Exercise: which of 16 films with (010) faces has an ionisation energy of 10.355 eV, within 0.200 eV? The ionisation energy is calculated with HSE06@PBE in GPAW, one candidate at a time. Structures: relaxed with PBE before the calculations reported here. Start from band gap, known for each candidate from earlier calculations.

| candidate | crystal structure | film | band gap (eV) |
|---|---|---|---|
| BaI2(010) | Pnma | 5.4 Å | 5.2 |
| CaMgF4(010) | Cmmm | 7.1 Å | 8.2 |
| Cd3TeSeS(010) | Imm2 | 6.6 Å | 1.9 |
| BaSeS(010) | Cc | 9.9 Å | 2.2 |
| Zn3CdHg2Se6(010) | Cm | 6.3 Å | 2.1 |
| HfSn3O8(010) | Cmmm | 10.3 Å | 2.8 |
| CaMgC4(010) | Cm | 3.7 Å | 4.7 |
| YTaO4(010) | P2/c | 5.5 Å | 6.6 |
| BiSI(010) | Pnma | 8.3 Å | 2.9 |
| ZnBe3TeSe2S(010) | Cm | 3.8 Å | 2.6 |
| GeSnO4(010) | P2_12_12 | 5.1 Å | 2.2 |
| MgSiAs2(010) | Pna2_1 | 4.2 Å | 2.1 |
| SnS(010) | Pnma | 8.1 Å | 1.6 |
| Si3Ge(010) | Imm2 | 6.4 Å, H-capped | 1.5 |
| Li2ZrO3(010) | C2/c | 4.5 Å | 3.6 |
| Cd4Te3Se(010) | Cm | 6.9 Å | 2.3 |

Use the trend found earlier for films with (010) faces: a larger band gap mostly means a higher ionisation energy.

Candidate 1 is Cd3TeSeS(010), which gives 5.863 eV.

Too low, so the next pick has a larger band gap: CaMgF4(010), 8.2 eV, giving 10.377 eV.

Its value matches 10.355 eV within the tolerance, so this is the crystal looked for.